Here we have 8 crystals of two elements, and we want the one whose volume per atom is 15.1 Å³, give or take 0.7 Å³. The volume per atom of each candidate gets calculated with PBE+D3(BJ) in VASP, one after the other.

For every candidate, we already know the mean atomic mass, listed here:

```
candidate,structure,mean atomic mass (u)
NbSi2,P6_222,49.69
TiO2,Pbcn,26.62
GaSb,wurtzite,95.74
GaCo,CsCl type,64.33
YPt3,Cu3Au type,168.54
Be2Al,P6/mmm,15.00
PbTe,rock salt,167.40
MoS2,P3m1,53.36
```

Here is what guides the choice: among crystals of two elements, a higher mean atomic mass mostly goes with a larger volume per atom, going by earlier results.

First up is TiO2, at 10.3 Å³. Below the target. Next is GaCo, whose mean atomic mass is higher at 64.33 u, giving 11.6 Å³. If the change between the last two results were linear, the target would sit at a mean atomic mass of about 165.86 u. Among those left, PbTe is closest at 167.40 u. It gives 33.8 Å³. From a straight line through the last two results, we'd want a mean atomic mass around 80.58 u. That points to GaSb (95.74 u), with a result of 28.8 Å³. So this is where the search ends up after four runs. From the results so far and the rule we used to steer it, the crystal we want should have a mean atomic mass between 64.33 u and 95.74 u, with 15.1 Å³ as the goal. None of the candidates we haven't tried yet falls inside that range. The closest result was for GaCo, at 11.6 Å³.